Among 10 crystals that contain hydrogen, one with a minimum direct gap of 3.60 eV (tolerance 0.10 eV) is wanted. Candidates are calculated singly with SCAN in VASP 6.6.1. Structure relaxation was done earlier, with PBE.

For all candidates, the mean atomic mass is known in advance:

```
candidate            mean atomic mass (u)
SrCaH4 (Pmn2_1)                      22.0
MoPbH2O6 (R-3)                       40.1
AlH3O3 (P2_12_12_1)                  11.1
Li2PdH4 (I4/mmm)                     17.8
ZrMoH2O6 (R-3)                       28.5
Na5Sb5P6H2 (Cm)                      50.6
Sc2GaH9 (P-3m1)                      14.1
KNaTe2H2 (Pm)                        53.2
MoSnH2O6 (R-3)                       31.3
AlH2F (P4/mmm)                       12.0
```

In earlier results for crystals that contain hydrogen, the minimum direct gap is mostly smaller where the mean atomic mass is higher. The search relies on this within these crystals.

The first candidate is MoPbH2O6, with a minimum direct gap of 1.25 eV.

Too low. The next candidate, Li2PdH4, has a lower mean atomic mass of 17.8 u and gives 2.34 eV.

That is too low, so a crystal with a lower mean atomic mass comes next: AlH2F, with a mean atomic mass of 12.0 u. It gives 4.44 eV.

From a linear estimate, the target lies at a mean atomic mass of about 14.3 u. Among the candidates left, Sc2GaH9 is closest with 14.1 u, giving 2.77 eV.

The search ends here without a match. The results so far and the search rule put the wanted crystal at a mean atomic mass between 12.0 u and 14.1 u, but none of the untried candidates falls in that range. The closest result was that of Sc2GaH9, at 2.77 eV.